## Adjustment of the strain along [0001] under uniaxial stress for a chosen minimum direct gap of SiC (wurtzite)

At what strain along [0001] under uniaxial stress does the minimum direct gap of SiC (wurtzite) come to 3.94 eV, within 0.02 eV? Calculations with PBEsol in VASP provide the answer. I could run the calculations only at the following settings: -2.4, -1.2, 0, +1.2 and +2.4 %.

My first calculation was made at 0 % and gave 3.85 eV. The result lay below the target, and with only one run the direction was unclear. A run at +1.2 % gave 3.93 eV. The result meets the target of 3.94 eV within the tolerance, which ended the search after two runs.